Screening of crystals of space group Pm for a target value of mean nearest-neighbour distance

The aim is to identify which of 11 crystals of space group Pm has a mean nearest-neighbour distance of 2.2767 Å, within 0.0080 Å. The mean nearest-neighbour distance is calculated for one candidate at a time with GFN1-xTB in tblite. The table below lists the candidates together with their mean atomic mass, which is available beforehand.

```
candidate	mean atomic mass (u)
Si3Ge3Sn2	67
Al6SbAs2P3	44
Si5Ge6Sn	58
Ga8As7P	70
SiGe	50
Si10SnC	34
W4SeS7	87
In6AsP5	77
Si2Ge11Sn3	76
AlGa3In4AsN7	54
AlGa7SbAs5P2	67
```

The choice of candidates is guided by earlier results for crystals of space group Pm, in which a higher mean atomic mass mostly goes with a larger mean nearest-neighbour distance. Starting with Si2Ge11Sn3, a value of 2.4877 Å was obtained. To bring the value down, the search moved to a lower mean atomic mass: SiGe, with 50 u, gave 2.4457 Å. Since the value was above the target, Si10SnC was tried next, with a lower mean atomic mass of 34 u. The result was 2.2768 Å. The value falls within the tolerance, so the search was stopped at this crystal.